### InAgSO (P3m1): determination of the pressure required for a specified Fermi velocity

The task is to find the pressure at which the Fermi velocity of InAgSO (P3m1) reaches 2.69 ×10⁵ m/s, to within 0.01 ×10⁵ m/s. Calculations with PBE in Quantum ESPRESSO are used to answer it. For this study, calculations are possible at 0, 1, 2 and 4 GPa and at no other setting.

At 0 GPa the result is 2.79 ×10⁵ m/s.
Because the first setting was at the edge of the range and its value was too high, the remaining settings all lie in one direction. 2 GPa follows and returns 2.74 ×10⁵ m/s.
Drawing a straight line through the two most recent results puts the target near 4.0 GPa. At 4 GPa, the closest available setting, the result is 2.70 ×10⁵ m/s.
This meets the target of 2.69 ×10⁵ m/s within tolerance. The search is complete after three runs.